We determine at what biaxial strain in the (100) plane the band gap of W2Mo2SeS7 (Cm) comes to 0.47 eV within a tolerance of 0.02 eV. The calculations are carried out with PBE+D3(BJ) in VASP 6.6.1. The setup permits computations at 0, +1, +2 and +3 %, and no further settings are included in the series.

At 0 %, the starting point of the search, the result is 0.78 eV. The extreme setting used in the first run produced a value that was too high, which leaves only one side of the range open. The run with +2 % follows and gives 0.48 eV. The target of 0.47 eV is thus met within the tolerance, which concludes the search.